Selecting a crystal from films that contain selenium by its electron affinity

I search 9 films that contain selenium for an electron affinity of 3.5 eV, within 0.1 eV, calculating each candidate in turn with PBEsol in Quantum ESPRESSO 7.5.

I list below the known band gap of the candidates, as obtained in earlier calculations.

| candidate | crystal structure | film | band gap (eV) |
|---|---|---|---|
| Pb2TeSe(010) | Pmc2_1 | 7.5 Å | 0.96 |
| In2CdSe4(101) | I-42m | 15.5 Å | 0.83 |
| MgCdSe2(11-20) | R-3m | 7.9 Å | 0.55 |
| CdHgTeSe(11-20) | P3m1 | 8.9 Å | 0.98 |
| Zn5SeS4(11-20) | R3m | 7.7 Å | 2.44 |
| In4CdP4Se(11-20) | R3m | 4.2 Å | 1.73 |
| SnPbSeS(11-20) | R3m | 12.6 Å | 1.15 |
| CsInSe3(010) | P2_1/c | 11.8 Å | 1.60 |
| Cd5TeSe2S2(100) | I-4m2 | 6.5 Å | 1.14 |

In earlier results for films that contain selenium, the electron affinity mostly went down when the band gap went up. This guides the search.

I start with In2CdSe4(101), which gives 4.9 eV. That is too high, so I take a crystal with a larger band gap next: In4CdP4Se(11-20), whose band gap is 1.73 eV. It gives 3.7 eV. The result is above the target. Next is Zn5SeS4(11-20), with a larger band gap of 2.44 eV, which gives 3.6 eV. That matches the target of 3.5 eV within the tolerance, and I stop after three runs.